The question is: what biaxial strain in its plane brings the band gap of BiSbTe3 (single layer) to 0.46 eV, to within 0.03 eV? The calculations use LDA in GPAW. Only the following settings can be used in a run: 0, +1.5, +3 and +6 %.

The first setting tried is 0 %, which gives 0.73 eV. The result of the first run, made at the edge of the range of settings, was above the target. This leaves settings on one side only. Of these, +1.5 % is run next, with the result 0.60 eV. The linear estimate from the last two runs is about +3.1 %. At +3 %, the nearest available setting, the result is 0.47 eV. The result meets the target of 0.46 eV within the tolerance. The search stops here.